This search concerns Nb (bcc): which biaxial strain in the (001) plane gives a Fermi velocity of 5.542 ×10⁵ m/s, within 0.005 ×10⁵ m/s? Each run is a PBEsol calculation in the unnamed code. Only the settings 0, +0.8, +1.6 and +2.4 % are available, so the search is limited to these values.

Run one is at 0 %. It gives 5.728 ×10⁵ m/s. The value from the first run, made at the extreme setting, is too high. With only one direction left, we take +1.6 % next. The result is 5.553 ×10⁵ m/s. The step helped but was too small. A run further along, at +2.4 %, gives 5.527 ×10⁵ m/s. The target of 5.542 ×10⁵ m/s lies between the results for +1.6 % and +2.4 %, which are neighbouring settings, but neither result is within the tolerance. The closest is +1.6 %, with 5.553 ×10⁵ m/s. A straight line between the two results reaches the target at about +1.94 %.